# Biaxial strain in the (0001) plane required for a given minimum direct gap of WMoS4 (P-3m1)

The task is to determine the biaxial strain in the (0001) plane at which the minimum direct gap of WMoS4 (P-3m1) reaches 1.41 eV, within 0.01 eV. This is addressed by calculations with PBE+D3(BJ) in VASP 6.6.1. Calculations are available only at the following settings: 0, +0.5, +1 and +1.5 %.

The starting point is +1.5 %. The result there is 1.36 eV.

The first run used the setting at one end of the available range, and its result was too low. Only settings on one side therefore remain, and the next run uses +0.5 %. It gives 1.47 eV.

The linear estimate based on the last two runs is approximately +1.05 %. The closest setting that can be used is +1 %, and it yields 1.42 eV.

The result agrees with the target of 1.41 eV within the tolerance, so no further runs are needed.